Using PBE in Quantum ESPRESSO 7.5, we look through 10 crystals that contain chlorine one by one for a band gap of 3.08 eV, within 0.20 eV.

The mean nearest-neighbour distance of each candidate is already known from earlier calculations and is listed below.

```
candidate	mean nearest-neighbour distance (Å)
SrCl2 (fluorite)	3.0482
NbBiN2Cl2 (Cmmm)	2.2605
MgCuPCl (P4/mmm)	2.4444
TaBiN2Cl2 (Cmmm)	2.2479
K3Cd2Cl7 (I4/mmm)	2.7770
Cs3Rb2Cl5 (P4/mmm)	3.5540
K3Co2Cl7 (I4/mmm)	2.6412
NaAgCl2 (P-3m1)	2.8245
Y2Ni3PCl (R3m)	2.3930
Cs2InAgCl6 (Fm-3m)	2.8265
```

Previous results for crystals that contain chlorine point to a trend: a larger mean nearest-neighbour distance mostly comes with a larger band gap. The search follows this trend.

A first calculation, for NbBiN2Cl2, yields a band gap of 0.00 eV. Too low, then, so we look for a larger mean nearest-neighbour distance and pick Cs2InAgCl6 (2.8265 Å). The result is 1.03 eV. This is below the target, so we move to a crystal with a larger mean nearest-neighbour distance, namely SrCl2 (3.0482 Å), which gives 5.24 eV. The search has ended without a match. Going by the results so far and the rule that guided the search, the crystal we are after should have a mean nearest-neighbour distance between 2.8265 Å and 3.0482 Å, but none of the untried candidates falls in that range. The nearest result was for Cs2InAgCl6, at 1.03 eV.